This report tracks a search for the strain along [010] under uniaxial stress that brings the mean nearest-neighbour distance of In2SbCl (Pmn2_1) to 2.6996 Å within 0.0004 Å, using PBEsol in the unnamed plane-wave code. Calculations can be run at -2, -1, 0, +1 and +2 % and at no other settings.

The first run, at −1 %, gives 2.7012 Å.

The value so far is too high. Since stretching a crystal usually moves its atoms apart, the next run used −2 %, which gave 2.6997 Å. This is within tolerance of the target, so the search ends.